# Crystals that contain titanium screened by formation energy

PBEsol calculations in VASP, done one candidate at a time, are used to find which of 13 crystals that contain titanium has a formation energy within 0.1000 eV/atom of -2.3796 eV/atom.

For each candidate, the mean nearest-neighbour distance is available from earlier calculations:

| candidate | structure | mean nearest-neighbour distance (Å) |
|---|---|---|
| TiCu2AgMo | I4mm | 2.672 |
| BaHfTi2O6 | R32 | 2.023 |
| ZrHfTi2O8 | P-1 | 1.969 |
| TiNiSiGe | Pmn2_1 | 2.409 |
| Mg4ZrTiO8 | C2/m | 1.988 |
| TiSn3TeSe3S4 | Cm | 2.561 |
| TiSi2SnO8 | P3m1 | 1.669 |
| TiTa4Ru5 | P4/mmm | 2.696 |
| Hf3TiN4 | Pm-3m | 2.218 |
| MgTi2PbO6 | I4mm | 1.929 |
| CaHfTiPbO6 | Pm | 2.017 |
| Hf3TiS8 | Cmmm | 2.560 |
| Ti2Ru3W | P4/mmm | 2.621 |

Among crystals that contain titanium, a larger mean nearest-neighbour distance has mostly gone with a higher formation energy in earlier results. This guides which candidate to try next.

First, TiTa4Ru5 is calculated, with a result of -0.3813 eV/atom. Because the last result is too high, the next choice is Hf3TiN4, a crystal with a smaller mean nearest-neighbour distance (2.218 Å). It gives -1.9571 eV/atom. From a straight line through the two most recent results, the target corresponds to a mean nearest-neighbour distance of about 2.090 Å. The closest remaining crystal is BaHfTi2O6 (2.023 Å), with a result of -2.9951 eV/atom. After three runs, we stop the search without having found the crystal we were looking for. The rule we followed, together with the values obtained so far, places the wanted mean nearest-neighbour distance between 2.023 Å and 2.218 Å. No candidate left on the list lies in that interval. The nearest value we obtained was -1.9571 eV/atom, for Hf3TiN4.